Here we search for one setting. What thickness of a film with (001) faces brings the minimum direct gap of CaSe (rock salt) to 2.187 eV? We accept any result within 0.006 eV. The runs use Quantum ESPRESSO with PBE. The answer must come from the settings we can actually run. Those are 8.9, 11.9, 14.9 and 17.9 Å, and only those.

We start at 17.9 Å. The result is 2.162 eV. The first run sat at the edge of the available settings. Its result was too low, so every remaining candidate lies on one side. We try 14.9 Å and get 2.185 eV. That is within the tolerance, so the search ends.